### Picking out a crystal of wanted density from crystals of space group F-43m that contain oxygen

The goal is a density of 6.595 g/cm³, within 0.200 g/cm³, among 13 crystals of space group F-43m that contain oxygen. Each candidate is calculated in turn, using MACE-MPA-0 in MACE.

The table below lists the mean atomic mass of each candidate, which is already known.

\begin{tabular}{lr}
\hline
candidate & mean atomic mass (u) \\
\hline
MgZn4O8 & 31.83 \\
LiTi4TlO8 & 37.91 \\
BaNaSnBiO6 & 58.40 \\
KLaZrHfO6 & 54.37 \\
BaSrZrSnO6 & 53.09 \\
CaZrHfPbO6 & 61.30 \\
BaNaNbSnO6 & 46.79 \\
BaSrHfNbO6 & 59.23 \\
BaCaYSbO6 & 48.41 \\
InCuIr4O8 & 76.80 \\
CoCuIr4O8 & 72.81 \\
MgZnAl4O8 & 23.26 \\
MnGa4FeO8 & 36.98 \\
\hline
\end{tabular}

The choice is guided by earlier results for crystals of space group F-43m that contain oxygen: where the mean atomic mass is higher, the density is mostly higher as well. Starting from LiTi4TlO8, the calculated density is 5.141 g/cm³. With the result too low, we turn to BaCaYSbO6, which has a higher mean atomic mass (48.41 u). Result: 5.371 g/cm³. Since the result falls short, the next pick has a higher mean atomic mass: BaNaSnBiO6 at 58.40 u, yielding 6.549 g/cm³. Here the search ends, since this is the crystal that was looked for.